The aim was to identify, among 10 crystals of space group Fm-3m that contain fluorine, a crystal whose lattice parameter a equals 8.011 Å to within 0.050 Å. Calculations at the r2SCAN level were run with the unnamed plane-wave code for one candidate at a time.

The mean atomic mass was available for every candidate in advance and is tabulated below.

```
candidate,mean atomic mass (u)
Cs2SnF6,55.39
Cs3CeF6,65.28
Cs2YAgF6,57.66
CaMnF6,26.13
MgMnF6,24.15
Cs3AlF6,53.97
K2SiF6,24.47
CaSnF6,34.10
HfCoF6,43.93
CaTiF6,25.24
```

For crystals of space group Fm-3m that contain fluorine, it was found earlier that the lattice parameter a is mostly larger where the mean atomic mass is higher. This trend is used in selecting candidates.

A first calculation for Cs3CeF6 gave 10.170 Å. The value exceeds the target. Accordingly, MgMnF6, whose mean atomic mass is lower at 24.15 u, was calculated next and yielded 7.549 Å. A linear estimate from the last two results placed the target at a mean atomic mass of about 31.40 u. The nearest candidate left was CaSnF6 (34.10 u), which gave 8.427 Å. A linear estimate from the last two results indicated a mean atomic mass of about 29.39 u. The nearest remaining candidate, CaMnF6 (26.13 u), yielded 8.092 Å. Drawing a straight line through the previous two results pointed to a mean atomic mass of about 24.20 u. Among those left, K2SiF6 (24.47 u) was closest. Its result was 8.036 Å. This crystal meets the tolerance and is recorded as the result of the search, which required five runs.